We are looking for a crystal with a minimum direct gap of 0.43 eV, within 0.07 eV, among 12 crystals that contain arsenic. The minimum direct gap of each candidate is calculated with PBE+D3 in CP2K, one by one. From previous calculations, the candidates have these values of mean nearest-neighbour distance:

```
candidate	structure	mean nearest-neighbour distance (Å)
Ga4AsP3	Amm2	2.385
B3SbAsP	P3m1	2.042
AsHO3	R-3	1.623
Al2AsP	R3m	2.399
Al2GaAs3	P3m1	2.473
GaAl3As4	I-42m	2.470
Al3SbAs2	I-4m2	2.520
Al3Ga4As6P	I-4m2	2.456
AlBAsN	P-6m2	1.879
AlIn7AsP7	Pm	2.520
MgCdAs2O7	C2	1.802
Al4Sb3As	Amm2	2.586
```

The choice is guided by a pattern seen earlier in crystals that contain arsenic. Those whose mean nearest-neighbour distance is larger mostly have a smaller minimum direct gap.

The first candidate is Al3SbAs2, with a minimum direct gap of 1.14 eV.

The value lies above the target. A crystal with a larger mean nearest-neighbour distance should help, so Al4Sb3As (2.586 Å) is next, giving 0.47 eV.

This crystal fits the target of 0.43 eV, and the search ends here.